This search concerns HfN (rock salt): which biaxial strain in the (001) plane gives a mean nearest-neighbour distance of 2.2650 Å, within 0.0010 Å? Each run is a SevenNet-l3i5 calculation in SevenNet 0.13.0. Only the settings 0, +0.5, +1 and +1.5 % are available, so the search is limited to these values.

The first run, at 0 %, gives 2.2686 Å. The value from the first run, made at the extreme setting, is too high. With only one direction left, we take +1 % next. The result is 2.2553 Å. Following a straight line through the two latest results, the target should lie near +0.27 %. The run at +0.5 %, the nearest setting, gives 2.2618 Å. Between the neighbouring settings 0 % and +0.5 % lies the target of 2.2650 Å, and neither result is within the tolerance. The nearest is +0.5 %, at 2.2618 Å. Linear interpolation between the two results places the target at roughly +0.26 %.